## Finding the share of Eu replaced by Ba that gives EuO (rock salt) a chosen net spin moment per atom

For EuO (rock salt), we look for the share of Eu replaced by Ba that gives a net spin moment per atom of 3.5 μB, accepting a deviation of 0.1 μB. The runs are done with the unnamed plane-wave code at the PBE level. In this protocol, the allowed settings are fixed to 0, 25, 50 and 75 %. Intermediate settings cannot be run.

The first run, at 25 %, gives 2.6 μB. This is too low, and one point alone does not tell us which way to move. The second run, at 75 %, gives 0.9 μB. The last step went the wrong way. We turn around and try 0 %, on the other side. It gives 3.5 μB. With this, the target of 3.5 μB is met within the tolerance, and the search stops.